### Search among crystals that contain oxygen for a target shear modulus

Among 13 crystals that contain oxygen, the search looks for a shear modulus of 14.72 GPa, allowing 3.00 GPa. Each candidate is calculated separately with MACE-MPA-0+D3(BJ) in MACE. Previous calculations provide the following formation energy for the candidates.

| candidate | formation energy (eV/atom) |
|---|---|
| CdSn5O6 (Cm) | -1.4110 |
| LiBiO3 (R-3c) | -1.4319 |
| Li2NbSbO6 (R-3) | -2.2902 |
| SiO2 (R32) | -2.9493 |
| YScSiGeO7 (P1) | -3.1114 |
| Na2InAgO2 (I4mm) | -0.9413 |
| ZnSnO3 (R3m) | -1.6103 |
| YAl2GaO6 (R3) | -3.0040 |
| In8SiGeO16 (P-1) | -1.8044 |
| SrLi2TaNbO7 (P4/mmm) | -2.9136 |
| Ba3Zr2SnO9 (P4/mmm) | -3.1325 |
| BaSrZrTiO6 (Pmmm) | -3.3830 |
| KHf2BiO6 (Amm2) | -2.9284 |

The choice of the next candidate follows a trend from earlier results for crystals that contain oxygen: where the formation energy is higher, the shear modulus is mostly lower.

The search starts with YScSiGeO7, which gives 53.00 GPa.

Above target, so the next candidate is In8SiGeO16, with a higher formation energy of -1.8044 eV/atom. It gives 43.70 GPa.

This is too high, so the next candidate has a higher formation energy: Na2InAgO2, with -0.9413 eV/atom. It gives 8.39 GPa.

Below target, so the next candidate is CdSn5O6, with a lower formation energy of -1.4110 eV/atom. It gives 16.57 GPa.

The search ends with this crystal.